**Picking out one of the crystals that contain rubidium by its Young's modulus**

The goal is a Young's modulus of 17.24 GPa, with a tolerance of 4.00 GPa, among 13 crystals that contain rubidium. We work through them one by one with PET-MAD-S 1.6 calculations in UPET 0.3.1.

Each candidate's volume per atom is already known from earlier calculations, and the table shows them.

```
candidate            volume per atom (Å³)
RbC8 (P6/mmm)                       13.36
RbK3F4 (Cmmm)                       19.69
RbKCu6S4 (Cm)                       18.25
Cs3RbCl4 (Im-3m)                    34.48
Cs4RbF5 (C2/m)                      26.19
Cs3RbAu4 (Im-3m)                    37.48
Rb2Na2PBr (P4mm)                    32.83
Rb4PCl (P-6m2)                      35.95
Rb2LiBiCl6 (P4/mmm)                 30.50
RbWN2F (P4/mmm)                     13.56
Rb2CdI2Cl2 (I4/mmm)                 36.27
CsRbCl2 (P4/mmm)                    32.96
RbKAs2F12 (P-1)                     14.37
```

So for crystals that contain rubidium, the earlier results suggest a rule: when the volume per atom is larger, the Young's modulus is mostly lower. We use that to pick candidates. So we try Rb2LiBiCl6 first, and the Young's modulus is 29.70 GPa. The value is above the target, so we move to Rb2Na2PBr, with its larger volume per atom of 32.83 Å³. It gives 23.35 GPa. A straight line through the last two results puts the target at a volume per atom of about 35.07 Å³. Of the crystals left, Cs3RbCl4 comes nearest with 34.48 Å³, and it gives 30.13 GPa. Against what the rule of thumb suggests, Cs3RbCl4 takes us further from the target, which shows the volume per atom isn't the whole story. Since that's too high, we look for a larger volume per atom. For Rb2CdI2Cl2 the volume per atom is 36.27 Å³, and the result is 19.82 GPa. That meets the target of 17.24 GPa within the tolerance, so this crystal is the answer. The search took four runs.